For ZnSnO3 (R3m), we search for the biaxial strain in the (0001) plane that gives a volume per atom of 11.85 Å³ within 0.02 Å³. The calculations use LDA in SIESTA 5.4.2. Calculations are possible at -1.2, 0, +1.2 and +2.4 % and at no intermediate or further settings.

At 0 %, the first run yields 11.63 Å³. So far the result is too low, and stretching a crystal usually gives it more volume. The search therefore continues with +2.4 % and obtains 11.86 Å³. This is close enough to the target of 11.85 Å³, which ends the search after two runs.